This experiment determines, with PET-MAD-S 1.6 in UPET, the pressure at which MgS (rock salt) has a mean nearest-neighbour distance within 0.01 Å of 2.55 Å. The protocol allows calculations at 0, 3, 6, 9 and 12 GPa and at no intermediate or further settings.

An initial run at 0 GPa returns 2.60 Å. The current result is too high. It is known that pressure usually brings the atoms closer together, so the search moves to 6 GPa, where the value is 2.55 Å. With this result inside the tolerance, the search is concluded.